Among 11 crystals that contain germanium, the one with a density of 8.617 g/cm³ is to be found, to within 0.200 g/cm³. The candidates are calculated one at a time in VASP with PBE.

Before the search is started, the mean atomic mass is known for every candidate, as shown below.

```
candidate,structure,mean atomic mass (u)
RhGe,zinc blende,87.8
Hf2SiGeO8,I-4m2,48.8
SiGeN2O,Cc,28.9
TiNbGe4,F222,71.9
SiGe,P2/c,50.4
La2AlPt4Si2Ge,P2_1/m,121.4
ZrHfGe2O6,P4/mmm,51.1
HfVGe2,R-3m,93.7
Si2GeSn3Se12,P1,79.6
Si7Ge2Sn3C2,Cm,51.6
ZrHfGe2O8,I-4m2,45.2
```

Earlier results for crystals that contain germanium show that those with a higher mean atomic mass mostly have a higher density. This is used to guide the choice of the next candidate.

The first candidate is RhGe, for which a density of 6.968 g/cm³ is obtained. The value is too low. The next candidate is therefore La2AlPt4Si2Ge, whose mean atomic mass of 121.4 u is higher, and 10.523 g/cm³ is found for it. If a straight line is drawn through the last two results, the target is expected at a mean atomic mass of about 103.4 u. The closest candidate left is HfVGe2 (93.7 u), for which 8.677 g/cm³ is obtained. The target, 8.617 g/cm³, is met within the tolerance, so the search ends with this crystal after three runs.